## Reaching a target Fermi velocity in MoC (WC type) by varying the pressure

The question: at which pressure does the Fermi velocity of MoC (WC type) reach 5.747 ×10⁵ m/s, within 0.008 ×10⁵ m/s? Calculations with PBE in Elk answer it. The atomic positions and cells had already been relaxed with PBEsol. Only the settings 0, 2.5, 5 and 10 GPa are open to us.

We begin at 0 GPa. The result is 5.707 ×10⁵ m/s.
The search starts at the edge of the range of settings. That first value is already too low. So every remaining candidate lies on one side. Next comes 2.5 GPa. The result is 5.751 ×10⁵ m/s.
The result is close enough to 5.747 ×10⁵ m/s. The search is complete after two runs.
Interpolation gives about 2.27 GPa as the setting for exactly 5.747 ×10⁵ m/s.